For AlGaCo2 (P4/mmm), the aim is to find the biaxial strain in the (100) plane at which the volume per atom comes to 11.98 Å³, within 0.01 Å³, using optB88-vdW calculations in CP2K. Within this work, runs are possible at -0.8, 0, +0.8 and +1.6 % and at no other settings.

Starting at 0 %, the calculation gives 11.80 Å³. It is known that stretching a crystal usually gives it more volume. With the present value too low, the next run therefore uses +0.8 %, which yields 11.88 Å³. A straight line through the last two runs reaches the target at about +1.80 %. The nearest available setting is +1.6 %, and it gives 11.98 Å³. The tolerance is satisfied at this point, which concludes the search.